**Finding the biaxial strain in the (001) plane that gives Si2SnO6 (C222) the wanted strain normal to the plane**

For Si2SnO6 (C222), I want to know at which biaxial strain in the (001) plane the strain normal to the plane equals -1.6 % to within 0.3 %. I run VASP with r2SCAN at a series of settings to find out. My runs are restricted to -2.4, -1.2, +1.2 and +2.4 %.

My first calculation was at +2.4 %. The result is -3.3 %.

The value so far was too low. Since a crystal that is stretched in a plane usually gets thinner across it, I moved to +1.2 %, on the side this points to, and obtained -1.6 %. Since this is within the tolerance, no further runs were needed.